Here we look for a pressure that brings the minimum direct gap of Sr2TiSnO6 (Pmm2) to 2.80 eV. The tolerance is 0.01 eV. The runs use PW91 in SIESTA 5.4.2. The geometry of each crystal was relaxed earlier, using PBEsol. The calculations can be done at 0, 2.5, 5 and 7.5 GPa. No other settings are available.

Our first setting is 0 GPa. It gives 2.91 eV. The first run sat at one end of the settings, and the value was too high. There is nowhere to go but the other way. So the next run uses 5 GPa, which gives 2.73 eV.

From the last two runs, a linear estimate puts the target at about 3.1 GPa. We take 2.5 GPa, the closest available. It gives 2.80 eV. This is close enough to the target of 2.80 eV, and we stop after three runs.